The question here is at which biaxial strain in its plane the minimum optical phonon frequency of GeSe (single layer) reaches 65.8 cm⁻¹, within 0.3 cm⁻¹. We answer it with PBEsol calculations in VASP 6.6.1. We were able to run the calculations at -1.5, 0, +1.5 and +3 %, and at no other settings.

We begin at 0 %, which yields 72.0 cm⁻¹. The first value is too high. A run at +3 % is needed to establish the direction, and it gives 65.2 cm⁻¹. The target lies between the results at 0 % and +3 %, so the next run is at +1.5 %, between them. It gives 65.9 cm⁻¹. This is within the tolerance, and the search ends with three runs in total. If the runs are interpolated, 65.8 cm⁻¹ itself corresponds to roughly +1.71 %.

The table below lists all runs described above, in the order in which they were made.

| strain (%) | min. optical phonon at Γ (cm⁻¹) |
|---|---|
| 0 | 72.0 |
| 3 | 65.2 |
| 1.5 | 65.9 |